We look for a crystal with an effective electron mass of 0.25 mₑ within 0.02 mₑ among 8 crystals that contain lead. Each candidate gets its own PBE calculation in VASP. The table below lists the band gap for each candidate, taken from earlier calculations.

```
candidate           structure  band gap (eV)
Zn2Hg2PbS5               Imm2           1.10
Pb2SO5                   C2/m           3.17
HfSnPb2O6                P4mm           2.48
MgPbSeS                  Pmm2           0.39
Nb2Pb4O9                P-3m1           2.43
SnPb4Te3SeS              Imm2           0.43
LaScPbO4                 I4mm           2.10
RbPbCl3      cubic perovskite           2.19
```

For crystals that contain lead, earlier results link a larger band gap mostly to a larger effective electron mass. We pick candidates with this in mind.

The first candidate is Zn2Hg2PbS5, and its effective electron mass comes out as 0.49 mₑ. We need a smaller band gap and take MgPbSeS, with 0.39 eV. It returns 0.12 mₑ. A linear estimate from the last two results suggests a band gap of roughly 0.64 eV. The closest remaining candidate is SnPb4Te3SeS (0.43 eV), which yields 0.14 mₑ. After three runs, the search stops short of the target of 0.25 mₑ. Together, the rule and the results place the band gap between 0.43 eV and 1.10 eV, but no untried candidate lies in that interval. SnPb4Te3SeS comes closest, at 0.14 mₑ.